Adjusting biaxial strain in the (001) plane to reach a set minimum direct gap for AlGaO3 (C2/m)

Objective: a minimum direct gap of 6.298 eV ± 0.020 eV for AlGaO3 (C2/m), reached by adjusting the biaxial strain in the (001) plane. Method: PBE0@PBE, run in GPAW. Prior to these calculations, all structures had been relaxed with PBEsol. Only -3, -2, -1 and 0 % are available as settings for the runs.

The initial calculation is made at 0 % and returns 6.097 eV.
With −2 %, the next run gives 6.444 eV. This follows from the first run, which used the outermost setting and returned a value that was too low, so only one side of the range was left to search.
A straight line through the two latest points meets the target near −1.2 %, so −1 % is chosen. Result: 6.287 eV.
The search ends here, since the result is close enough to the target. Total: three runs.